Share of As replaced by P as a means of setting the lattice parameter a of InAs (zinc blende)

Calculations with r2SCAN+D3(BJ), run in VASP, are used to locate the share of As replaced by P at which the lattice parameter a of InAs (zinc blende) comes to 6.08 Å, with a tolerance of 0.01 Å. Calculations are available at 0, 25, 50, 75 and 100 % and at no other settings.

At 25 %, the starting point, the result is 6.03 Å.

With only one value, and that one below the target, the direction of the next step is not yet known. A run at 0 % is therefore added, giving 6.08 Å. With this result inside the tolerance, the search stops here, having taken two runs.